This entry finds the share of Se replaced by Te at which the lattice parameter c of InAgSe2 (R-3m) reaches 7.13 Å, within 0.02 Å. Calculations with LDA in CP2K supply each value. Runs are possible at 0, 16.7, 50, 83.3 and 100 % only.

Starting at 0 %, the calculation gives 6.77 Å. The opening run takes the outermost setting and falls short of the target. No setting lies further out, so the next candidate is 16.7 %. It gives 6.85 Å. A straight line through the two latest results meets the target near 75 %. The closest available setting is 83.3 %, which gives 7.13 Å. This lies within the tolerance, so the search stops here.